Calculations with PBEsol in GPAW are used to identify which of 10 crystals of space group Fm-3m has an effective electron mass of 0.624 mₑ, to within 0.010 mₑ. They are done one candidate at a time.

The table below lists the minimum direct gap of every candidate, taken from earlier calculations.

\begin{tabular}{lr}
\hline
candidate & minimum direct gap (eV) \\
\hline
SrCaZr2O6 & 3.3 \\
Sr2HfPbO6 & 2.7 \\
Sr2ZrPbO6 & 2.9 \\
CaTi2GeO6 & 2.0 \\
Ba3WO6 & 2.7 \\
BaSrZr2O6 & 3.2 \\
Li2AgSbBr6 & 1.8 \\
Na3TlF6 & 3.5 \\
Sr2TiPbO6 & 2.1 \\
Cs2SnBr6 & 1.3 \\
\hline
\end{tabular}

The choice is guided by earlier results for crystals of space group Fm-3m, which show that those with a larger minimum direct gap mostly have a larger effective electron mass.

1. We begin with CaTi2GeO6, which gives 0.561 mₑ.
2. This is too low, so a crystal with a larger minimum direct gap is chosen next: Sr2TiPbO6, with a minimum direct gap of 2.1 eV. It gives 0.383 mₑ.
3. For Sr2TiPbO6, the value moved away from the target, contrary to the rule of thumb. Evidently the minimum direct gap does not decide the outcome alone, and the search goes on. Since the value lies below the target, Na3TlF6 follows, with its larger minimum direct gap of 3.5 eV. It yields 0.617 mₑ.

This crystal is therefore the one that was sought, and the search ends here.